### A target effective electron mass among crystals that contain calcium

One at a time, 11 crystals that contain calcium are calculated with PBE in VASP until one has an effective electron mass of 0.186 mₑ, within 0.020 mₑ. Each candidate has a known minimum direct gap from earlier calculations. They are as follows.

```
candidate             minimum direct gap (eV)
Sr2CaTi2O7 (I4mm)                        2.18
CaGa2Si2O8 (P-3c1)                       3.84
BaCa2Sn3O9 (P4/mmm)                      1.82
Cs2CaZnBr6 (Fm-3m)                       2.49
Ca4Al6SO12 (I-43m)                       3.73
CaZrO3 (P4mm)                            3.93
CaMg2N2 (P-3m1)                          2.01
CaAl4PbTe8 (P422)                        1.53
BaSrCaMgGe2O8 (P3m1)                     3.62
CaMg2As2 (P-3m1)                         1.54
CaMgAsBr (Pmm2)                          1.27
```

In earlier results for crystals that contain calcium, the effective electron mass was mostly larger where the minimum direct gap was larger. This rule, limited to crystals that contain calcium, informs the selection.

Ca4Al6SO12 is calculated first and gives 0.439 mₑ. Since the value is too high, CaMg2N2 is chosen for its smaller minimum direct gap of 2.01 eV. Its result is 0.210 mₑ. A straight line through the two latest results meets the target at a minimum direct gap of about 1.83 eV. BaCa2Sn3O9 (1.82 eV) is the nearest still untried, and it gives 0.182 mₑ. That settles it: BaCa2Sn3O9, with 0.182 mₑ, meets the target.